## Looking among crystals of space group I4/mmm that contain oxygen for one with a given minimum direct gap

The aim is to find, among 9 crystals of space group I4/mmm that contain oxygen, a crystal whose minimum direct gap is 5.216 eV to within 0.100 eV. Each candidate is calculated in turn with r2SCAN using GPAW. These calculations start from structures that had already been relaxed with PBE. The mean atomic mass, known beforehand for all candidates, is given in the table below.

| candidate | mean atomic mass (u) |
|---|---|
| Cd2SiO4 | 45.27 |
| Y2TeO2 | 67.48 |
| Ba2ZrO4 | 61.41 |
| Bi2SeO2 | 105.79 |
| Ba2SnO4 | 65.34 |
| Zn2SiO4 | 31.83 |
| Ca2SiO4 | 24.61 |
| Mg2SiO4 | 20.10 |
| Ba2HfO4 | 73.88 |

Among crystals of space group I4/mmm that contain oxygen, earlier results indicate that a higher mean atomic mass usually goes with a smaller minimum direct gap. That trend is used to guide the search. Zn2SiO4 was calculated first and gives a minimum direct gap of 2.822 eV. The result is too low, so a crystal whose mean atomic mass is lower comes next. That is Mg2SiO4 (20.10 u), which gives 5.157 eV. This is the crystal we were looking for, so the search stops here.